# Solution: picking one of the crystals of space group P4/mmm with a set Fermi velocity

The task is to find, among 13 crystals of space group P4/mmm, one with a Fermi velocity of 4.88 ×10⁵ m/s within 0.20 ×10⁵ m/s. Each candidate is calculated in turn with PBE in FLEUR. The crystal structures were relaxed beforehand with another method, LDA. For all candidates, the mean atomic mass is given below:

```
candidate  mean atomic mass (u)
WBrO2                     73.94
Fe2CoNi                   57.33
FeCo2Ni                   58.10
MnIr                     123.58
LaScN2                    52.97
In2CoNi                   86.82
AlCuPt2                  120.17
MnAl2Ni                   41.90
CsCeO2                    76.26
Al2CoNi                   42.90
MnFe3                     55.62
TaNbC2                    74.47
HgCdTe2                  142.05
```

Since earlier results for crystals of space group P4/mmm mostly pair a higher mean atomic mass with a higher Fermi velocity, this trend directs the search.

For HgCdTe2, the first candidate, the calculation gives 6.99 ×10⁵ m/s. That is too high, so a crystal with a lower mean atomic mass comes next: AlCuPt2, with a mean atomic mass of 120.17 u. It gives 6.04 ×10⁵ m/s. Next comes In2CoNi, whose mean atomic mass of 86.82 u is nearest to 93.45 u, where a straight line through the last two results reaches the target. It gives 4.78 ×10⁵ m/s. That matches the target of 4.88 ×10⁵ m/s, and the search stops after three runs.